**The mean nearest-neighbour distance of In (I4/mmm) as a function of pressure**

The question is which pressure gives In (I4/mmm) a mean nearest-neighbour distance of 3.30 Å, within 0.01 Å. Runs at several settings with PBE in VASP answer it. For reference, the available settings are 0, 1, 2, 3 and 4 GPa, and no others.

A first run is made at 1 GPa. The result is 3.33 Å. A value that is too high calls for a change of setting, and pressure usually brings the atoms closer together. The next choice is 3 GPa, with a result of 3.28 Å. A linear estimate based on the two most recent runs points to about 2.2 GPa. Running at the nearest setting, 2 GPa, gives 3.30 Å. The result meets the target within the tolerance, which ends the search after three runs.